At which share of B replaced by In does the longitudinal speed of sound of BN (zinc blende) come to 7.91 km/s, within 0.50 km/s? Calculations with PBEsol in VASP answer this. At present, the runs are limited to 0, 25, 50, 75 and 100 %.

A first calculation at 75 % yields 6.37 km/s.

At this point the value is too low. To find out which way to go, a run at 50 % is added, and it gives 7.60 km/s.

With the target of 7.91 km/s met within the tolerance, the search ends.